This search targets a lattice parameter a of 4.87 Å, within 0.01 Å, for Na2MgC2O6 (R-3). The variable is the pressure, and r2SCAN calculations in the unnamed code supply each value. Runs are available at 0, 2.5, 5 and 7.5 GPa and at no other settings.

A first run at 7.5 GPa returns 4.83 Å.

The search now has a value that is too low. Because pressure usually shortens the lattice parameters, it turns to 5 GPa, and this run produces 4.86 Å.

This meets the target of 4.87 Å within the tolerance, so no further runs are needed.